A target electron affinity among films that contain sulfur

There are 11 films that contain sulfur to choose from. We look for one with an electron affinity of 1.913 eV, within 0.100 eV, calculating one candidate at a time with r2SCAN in GPAW.

Earlier calculations give the mean nearest-neighbour distance of every candidate. These values are collected in the following table.

```
candidate,crystal structure,film,mean nearest-neighbour distance (Å)
BaS(001),rock salt,19.3 Å,3.178
TlBS3(010),P2_1/c,11.8 Å,2.158
AlGaS3(010),Cc,6.4 Å,2.243
BeS(10-10),wurtzite,8.9 Å,2.043
ZnGa2S4(101),I-42m,9.3 Å,2.232
ZnS(001),P4_2/mnm,11.4 Å,2.264
K2S(111),antifluorite,8.6 Å,3.196
MgS(10-10),wurtzite,3.5 Å,2.355
KCrS2(11-20),R-3m,5.4 Å,2.503
CsLiS(11-20),P6_3/mmc,8.5 Å,2.636
BaSnS2(010),P2_1/c,18.7 Å,2.700
```

Among films that contain sulfur, a larger mean nearest-neighbour distance has in earlier results mostly gone together with a smaller electron affinity. The search draws on this tendency.

We begin with AlGaS3(010), which gives 3.696 eV. Since the value is too high, the next candidate should have a larger mean nearest-neighbour distance. For BaSnS2(010) (2.700 Å), the result is 1.837 eV. With 1.837 eV, BaSnS2(010) lies within the tolerance. The search ends after two runs.